**Finding the share of Sn replaced by Ge that gives Sn3N4 (P6_3/m) a chosen lattice parameter a**

For Sn3N4 (P6_3/m), we look for the share of Sn replaced by Ge that gives a lattice parameter a of 8.14 Å (within 0.04 Å). Calculations with SevenNet-l3i5 in SevenNet 0.13.0 will tell us. The available settings are 0, 16.7, 66.7, 83.3 and 100 %. No values in between can be computed here.

We begin with a run at 83.3 %. It returns 8.31 Å. That is too high. One run does not tell us which way to go. So we make a second run, at 66.7 %. It gives 8.47 Å. That moved us away from the target. We turn around and try 100 %. The result is 8.12 Å. This is close enough to the target of 8.14 Å. We stop here.